Using LDA in SIESTA, we seek the biaxial strain in the (010) plane for which the density of W3MoSe2S6 (Imm2) comes to 7.686 g/cm³, allowing a tolerance of 0.020 g/cm³. Runs were possible at -2, -1, 0, +1 and +2 % and at no other settings, which limits the question to these points.

A first calculation at 0 % gives 7.810 g/cm³.

The value so far was too high. Because stretching a crystal usually lowers its density, the next run used +2 %, which gave 7.571 g/cm³.

From the last two runs, a linear estimate puts the target at roughly +1.0 %. At +1 %, the closest setting available, the result is 7.689 g/cm³.

This lies within the tolerance, so the search ends here.